The task was to find the biaxial strain in the (001) plane at which the mean nearest-neighbour distance of SnO (P4/nmm) reached 2.285 Å, within 0.002 Å. This was determined with PBE+D3 calculations in CP2K 2026.2. Runs were restricted to 0, +1.2, +2.4 and +3.6 %.

The search started at 0 %, which gave 2.272 Å.

It was known that stretching a crystal usually moves its atoms apart. As the current value was too low, the search moved to +2.4 %, which gave 2.296 Å.

The last two runs, joined by a straight line, indicated about +1.3 %. At +1.2 %, the closest available, the result was 2.284 Å.

The tolerance was met, and the search ended here.